We are looking for a crystal with a Young's modulus of 34 GPa, give or take 3 GPa, among 10 crystals that contain arsenic. Each candidate is calculated in turn with r2SCAN, using VASP. Values of volume per atom already calculated for the candidates:

| candidate | volume per atom (Å³) |
|---|---|
| CoAs (Pnma) | 13.09 |
| Al4SbAs3 (Pmm2) | 24.40 |
| KSn2AsBr2 (P-6m2) | 31.18 |
| In4As3P (Pmm2) | 27.76 |
| Be2SiGeAs3P (P1) | 18.77 |
| Al2SbAs (P-3m1) | 20.70 |
| CdSnAs2 (I-42d) | 28.40 |
| In2AsP (P-4m2) | 27.08 |
| Al4Sb3As (P-43m) | 27.78 |
| Ga4InAs5 (I-4) | 23.80 |

As a guide: in earlier results for crystals that contain arsenic, a larger volume per atom usually came with a lower Young's modulus.

The first candidate is In2AsP, and its Young's modulus comes out as 82 GPa.

That is too high, so a crystal with a larger volume per atom is next: CdSnAs2, whose volume per atom is 28.40 Å³. It gives 67 GPa.

Since that is too high, KSn2AsBr2 is run next for its larger volume per atom (31.18 Å³). It gives 33 GPa.

That is the one. Three runs in all.